We screened 12 crystals that contain lutetium for a mean nearest-neighbour distance of 1.841 Å, within 0.040 Å, by calculating one candidate at a time with PBE in the unnamed plane-wave code. The table below gives the known mean atomic mass of each candidate.

```
candidate           mean atomic mass (u)
LaLuO3 (P3m1)                         72
TmLuIn2 (Heusler)                    143
Lu2ScAlO6 (P-6m2)                     52
Lu4NbGaO10 (Cc)                       64
LuAuSeS (I4_1md)                     121
LuTaO4 (C2/c)                         70
LuYTa2O8 (C2)                         63
LuAl3 (Cu3Au type)                    64
LuSc2AlO6 (R3)                        39
LuAgO2 (I4_1/amd)                     79
LuS (rock salt)                      104
LuYAl6O12 (P1)                        31
```

Among crystals that contain lutetium, a higher mean atomic mass had mostly gone with a larger mean nearest-neighbour distance in earlier results, and this was used to select the next candidate. The calculation for LaLuO3, the first candidate, yielded 2.291 Å. Since the value exceeded the target, the next candidate was chosen with a lower mean atomic mass. The calculation for LuSc2AlO6 (39 u) yielded 2.008 Å. The value lay above the target, and the search moved to a lower mean atomic mass. The candidate LuYAl6O12, with a mean atomic mass of 31 u, gave 1.840 Å. This crystal was therefore identified as the one sought, and the search ended after three runs.